### Finding the pressure that gives Al4C3 (R-3m) a chosen elastic constant C13

At which pressure does the elastic constant C13 of Al4C3 (R-3m) reach 89.76 GPa, within 2.00 GPa? Calculations with PBEsol in Quantum ESPRESSO 7.5 answer this. For this question the available settings are 0, 4, 8, 12 and 16 GPa. No other values can be computed.

The first run, at 0 GPa, gives 54.65 GPa. A result below the target from the first run, made at an extreme setting, leaves only one side of the range to explore. The search therefore moves to 4 GPa, where the value is 63.56 GPa. Following a straight line through the last two runs, the target lies near 15.8 GPa. The next run uses 16 GPa, the nearest setting, and gives 90.56 GPa. Since this falls within the tolerance, the search is complete after three runs.